For WSeS (R3m), we look for the number of layers that gives an energy above the bulk of 0.631 J/m², to within 0.006 J/m². Each run is a PBE+D3(BJ) calculation in GPAW 26.7.0. The choice is restricted to 1, 2, 3 and 5 layers, since these are the only settings at which a run can be made.

Starting at 1 layer, we find 0.583 J/m².

An extreme setting was used first, and it produced a value below what we want. The search can only go one way from there. The next run, with 2 layers, gives 0.633 J/m². This is within the tolerance, and the search ends here after two runs.